Using PET-MAD-S 1.6+D3(BJ) in UPET 0.3.1, we calculate the lattice parameter a of 9 crystals with the cubic perovskite structure one by one until a value of 6.287 Å, within 0.020 Å, turns up.

The table below gives the known mean atomic mass of every candidate.

| candidate | mean atomic mass (u) |
|---|---|
| NaMgF3 | 21 |
| CsCdF3 | 60 |
| RbCdF3 | 51 |
| KMgF3 | 24 |
| SrHfO3 | 63 |
| BaZrO3 | 55 |
| CsPbI3 | 144 |
| KCdF3 | 42 |
| RbMgF3 | 33 |

The choice is guided by earlier results for crystals with the cubic perovskite structure, where a higher mean atomic mass mostly went along with a larger lattice parameter a.

First up is BaZrO3, which gives 4.190 Å. Because the result is too low, CsPbI3 is calculated next. Its mean atomic mass of 144 u is higher, and it yields 6.300 Å. That matches the target within the tolerance. This crystal is the one we were looking for.